I search 15 crystals of three elements for a band gap of 6.9 eV, within 0.2 eV. Each candidate gets its own PBEsol0 calculation in VASP 6.6.1. For the structures, I rely on relaxations done with PBE before the present calculations. The mean atomic mass is known for all candidates, as listed below.

| candidate | structure | mean atomic mass (u) |
|---|---|---|
| CuAgO | Cmme | 62.47 |
| Li4SnO4 | I4/m | 23.39 |
| Al7GaN8 | Pm | 23.17 |
| InB3P4 | P-43m | 33.89 |
| MgSiO3 | C2/c | 20.08 |
| AlCuO2 | R-3m | 30.63 |
| Ta3NbO10 | Amm2 | 56.84 |
| HfTiO4 | Pc | 48.39 |
| PbTiO3 | cubic perovskite | 60.61 |
| B2AsN | P3m1 | 27.64 |
| TiSiO4 | C2 | 23.32 |
| KNbO3 | cubic perovskite | 36.00 |
| Ta3SbO10 | Amm2 | 58.90 |
| GaInAs2 | R3m | 83.60 |
| Cd2TeSe | P-4m2 | 107.85 |

For crystals of three elements, earlier results show the band gap mostly falling as the mean atomic mass rises. I use this to pick the next candidate.

1. My first calculation is for Ta3SbO10 and gives 5.2 eV.
2. The value is too low. Next is InB3P4, with a lower mean atomic mass of 33.89 u, and it gives 1.3 eV.
3. The value for InB3P4 moves away from the target, which shows that the mean atomic mass is not the whole story. Since the result lies below the target, I pick MgSiO3, whose mean atomic mass is lower at 20.08 u. It gives 6.9 eV.

That is within the tolerance, so this is the crystal the search was for.